Finding the pressure that gives In5SbP2N2 (R3m) a wanted lattice parameter c

The aim is to find the pressure at which In5SbP2N2 (R3m) has a lattice parameter c of 50.909 Å, to within 0.040 Å. Runs are made with BEEF-vdW in VASP 6.6.1. Possible runs are restricted to the settings 0, 1, 2, 3 and 4 GPa.

A first calculation at 0 GPa gives 51.351 Å. Current value: too high. Because pressure usually shortens the lattice parameters, the search moves toward 2 GPa. Result: 50.916 Å. With this, the target 50.909 Å is met within the tolerance. The search is complete.